**Finding the strain along [001] under uniaxial stress that gives CaF2 (fluorite) a chosen transverse strain**

At what strain along [001] under uniaxial stress does the transverse strain of CaF2 (fluorite) come to 0.199 %, within 0.020 %? Calculations with PBE in GPAW 26.7.0 answer this. The available settings are limited to -1, -0.5, +0.5 and +1 %.

At +0.5 %, the first calculation yields −0.103 %. Our current value is too low, and a crystal that is stretched in one direction usually shrinks across it. The search therefore moves to −0.5 %, which gives 0.103 %. From a straight line through the previous two runs, the estimate is about −0.97 %. The next run is at −1 %, as near to it as we can get, giving 0.209 %. The result is close enough to the target, so we are done after three runs.